This search concerned the pressure needed for GaCuSeS (Cc) to reach a lattice parameter b of 7.545 Å, within 0.020 Å. The lattice parameter b was calculated with PET-OMat-S+D3(BJ), using UPET 0.3.1. Runs could be performed only at 0, 2, 4 and 8 GPa.

The first value obtained, at 0 GPa, was 7.713 Å. At this stage the result was too high. It is known that pressure usually shortens the lattice parameters, so the search moved to 2 GPa. There the value was 7.651 Å.

A straight line through the last two runs reached the target at about 5.4 GPa. The nearest available setting was 4 GPa, which gave 7.597 Å. That step moved towards the target without reaching it, and a run further on, at 8 GPa, gave 7.506 Å. For 4 GPa and 8 GPa, two neighbouring settings, the results enclosed the target of 7.545 Å without either coming within the tolerance. I therefore recorded 8 GPa as the closest, with 7.506 Å. Along a straight line between the two results, the target was reached at about 6.3 GPa.